This search covers 10 crystals that contain titanium. The aim is a density of states near the Fermi level of 0.354 states/eV per atom, with a tolerance of 0.020 states/eV per atom, and the density of states near the Fermi level is computed with r2SCAN+rVV10 in VASP for one candidate at a time. We start from the mean nearest-neighbour distance of each candidate, which earlier calculations provide:

| candidate | structure | mean nearest-neighbour distance (Å) |
|---|---|---|
| TiVGe | P4/nmm | 2.571 |
| TiTaTe4 | P-3m1 | 2.781 |
| TiTaRu2 | P4/mmm | 2.674 |
| Ti2Te2C | I4/mmm | 2.380 |
| TiSiC2 | Pmm2 | 1.784 |
| TiTaSi2 | P4/mmm | 2.547 |
| Ti3PO2 | P-3m1 | 2.210 |
| TiRh | P4/mmm | 2.685 |
| Ti4TaC5 | R-3m | 2.171 |
| Ti3NbSi2Ge2 | Pmmm | 2.604 |

Within crystals that contain titanium, earlier results link a larger mean nearest-neighbour distance to a higher density of states near the Fermi level in most cases. This relation shapes the choice of candidates.

1. For the first candidate, TiTaSi2, the result is 0.538 states/eV per atom.
2. Too high. We therefore moved to a smaller mean nearest-neighbour distance and took Ti3PO2, with 2.210 Å. It yields 0.702 states/eV per atom.
3. The result for Ti3PO2 moved away from the target, against the rule of thumb, so the mean nearest-neighbour distance is not all that counts. Since the value is too high, we picked TiSiC2, which has a smaller mean nearest-neighbour distance of 1.784 Å. The result is 0.343 states/eV per atom.

That matches the target of 0.354 states/eV per atom within the tolerance, and the search ends after three runs.